Using PET-MAD-S 1.6+D3(BJ) in UPET, I calculated the minimum optical phonon frequency for one candidate at a time, to find which of 14 crystals of space group P3m1 reaches 51 cm⁻¹ within 3 cm⁻¹.

The following table gives the bulk modulus of the candidates, taken from earlier calculations.

| candidate | bulk modulus (GPa) |
|---|---|
| GaIn3Se3S | 31.08 |
| Al8Se7S | 37.00 |
| Bi5SbTe6 | 30.52 |
| W2Mo2TeSe7 | 41.26 |
| TiSn2Se2S4 | 39.61 |
| MgGeN2 | 140.11 |
| Zn3BeS4 | 81.82 |
| Mg2TeS | 45.91 |
| ZrPI | 31.76 |
| Mg3Se2S | 51.53 |
| CuBiPCl | 33.96 |
| Al2InP2N | 94.43 |
| Ga8Te2Se5S | 31.70 |
| Ga2In2Se3S | 32.60 |

In earlier results for crystals of space group P3m1, the bulk moduli and minimum optical phonon frequencies mostly rise together, a higher bulk modulus going with a higher minimum optical phonon frequency. I used this when choosing among the candidates.

For GaIn3Se3S, the first candidate, the result was 20 cm⁻¹.

That is too low, so I took a crystal with a higher bulk modulus next: Mg3Se2S, with a bulk modulus of 51.53 GPa. It gave 49 cm⁻¹.

The search can stop here, as this crystal matches the target value, 51 cm⁻¹.